## Screening single layers for a prescribed ionisation energy

To identify which of 9 single layers has an ionisation energy of 7.038 eV within 0.100 eV, we compute the ionisation energy of individual candidates sequentially with PBE in CP2K 2026.2. The band gap of each candidate, known from earlier calculations, is listed below.

| candidate | band gap (eV) |
|---|---|
| MgSc2Se4 | 1.50 |
| CaI2 | 4.09 |
| LaClO | 4.67 |
| GeSnSb4Te8 | 0.53 |
| W3Te2S4 | 1.48 |
| W3Te2Se4 | 1.35 |
| Sn2SeS | 1.15 |
| SrCaCd2Br8 | 3.23 |
| VS2 | 0.00 |

The choice of the next candidate is informed by earlier results for single layers, in which the ionisation energy tends to be higher where the band gap is larger. For the first candidate, W3Te2S4, the calculation yields 4.999 eV. This result is too low, so a crystal with a larger band gap is chosen next: CaI2, with a band gap of 4.09 eV. It gives 6.982 eV. Accordingly, this is the crystal in question, and the search ends here.